**Which biaxial strain in the (001) plane gives TiFe2Sn (Heusler) the wanted volume per atom**

At which biaxial strain in the (001) plane does the volume per atom of TiFe2Sn (Heusler) reach 12.91 Å³, within 0.02 Å³? We answer this with PBEsol calculations in GPAW. Our setup supports runs at -2.4, -1.6, -0.8 and 0 % only.

We start at 0 % and obtain 13.28 Å³. Because stretching a crystal usually gives it more volume, a result that is too high points to -1.6 % as the next setting. That run gives 13.02 Å³.

From a linear estimate on the last two points, the target lies at about -2.28 %. The run at the nearest setting, -2.4 %, gives 12.90 Å³. The result matches the target of 12.91 Å³ within the tolerance, and the search stops after three runs.